### Target density of Cd4Te2SeS (Pmm2): scan over share of Cd replaced by Mg

This search looked for the share of Cd replaced by Mg at which Cd4Te2SeS (Pmm2) had a density of 4.575 g/cm³, within 0.100 g/cm³. All runs used PBEsol in GPAW 26.7.0. The available settings were 0, 25, 50, 75 and 100 %, and no runs were made at other values.

Starting at 100 %, the calculation returned 3.377 g/cm³. The first result, obtained at the end of the available range, was too low. Only one direction was left to search, and 75 % was tried next. It gave 3.970 g/cm³. A straight line through the last two runs reached the target at about 49 %. The nearest available setting was 50 %, which gave 4.557 g/cm³. With this result inside the tolerance, the search was complete after three runs.